Here we search for the pressure at which the lattice parameter c of IrO2 (rutile) equals 3.1691 Å to within 0.0008 Å, using PET-MAD-S 1.6 in UPET 0.3.1. The settings we can compute are limited to 0, 2, 4 and 8 GPa.

The first run, at 0 GPa, gives 3.1725 Å. With the value too high at this point, the physics helps: pressure usually shortens the lattice parameters. Following that, the next setting is 4 GPa, which gave 3.1651 Å.

The linear estimate from the last two runs is about 1.8 GPa. The nearest setting we can use is 2 GPa, and it gives 3.1688 Å. With that, the result is within the tolerance and the search is done.